### Target volume per atom in crystals of space group P-43m

The target is a volume per atom of 18.883 Å³, within 0.500 Å³. The candidates are 13 crystals of space group P-43m. They are calculated one after the other with AM05 in VASP. The table lists the mean atomic mass of each candidate, which is already known:

| candidate | mean atomic mass (u) |
|---|---|
| Mg3Ni3As4 | 54.87 |
| GaAl3As4 | 56.29 |
| In7Au4Pd | 141.50 |
| Be4Se3O | 36.12 |
| Si3Ge5 | 55.93 |
| GaAl3N4 | 25.84 |
| VCu3S4 | 46.23 |
| ScGa3N4 | 38.77 |
| BeCu3Te4 | 88.76 |
| In4Sb3P | 106.94 |
| VCu3Se4 | 69.68 |
| Ti4PdPt3Ge4 | 97.80 |
| In7CuAu4 | 137.93 |

Earlier results for crystals of space group P-43m show that a higher mean atomic mass mostly goes with a larger volume per atom. This guides the choice among these candidates.

1. The search begins with GaAl3As4. The result is 22.962 Å³.
2. Above target. We move to a lower mean atomic mass and calculate GaAl3N4, at 25.84 u. This gives 10.691 Å³.
3. By a linear estimate, the target corresponds to a mean atomic mass of about 46.17 u. Among those left, VCu3S4 (46.23 u) is closest. The calculation gives 19.092 Å³.

This is within the tolerance. The search is complete.